This section describes a search among 13 crystals of three elements for an effective hole mass of 0.329 mₑ, allowing 0.070 mₑ. Candidates are calculated one at a time with PBEsol in FLEUR. For each candidate, the minimum direct gap is already known from earlier calculations, and we list it below.

| candidate | minimum direct gap (eV) |
|---|---|
| TiPdGe (half-Heusler) | 1.5 |
| ScGaN2 (R3m) | 2.3 |
| LaYSe3 (P3m1) | 1.6 |
| Mg4TeSe3 (P3m1) | 1.6 |
| MgGeN2 (R-3m) | 2.8 |
| Li4HN (I4_1/a) | 2.3 |
| AlInAs2 (P-4m2) | 0.6 |
| HfPdGe (half-Heusler) | 1.5 |
| AlIn3P4 (P-43m) | 1.2 |
| CaMg2P2 (P-3m1) | 2.3 |
| Sr3SO2 (P-3m1) | 2.6 |
| B2SbAs (R3m) | 1.4 |
| ScNbO4 (Cmmm) | 2.2 |

To guide the choice, we rely on earlier results for crystals of three elements: in these, a larger minimum direct gap is mostly found together with a larger effective hole mass.

Our first calculation is for ScGaN2, and the result is 0.833 mₑ.

The result lies above the target, and we therefore turn to a crystal with a smaller minimum direct gap: LaYSe3, whose minimum direct gap is 1.6 eV. It gives 0.305 mₑ.

The result agrees with the target within the tolerance, so the search ends with this crystal.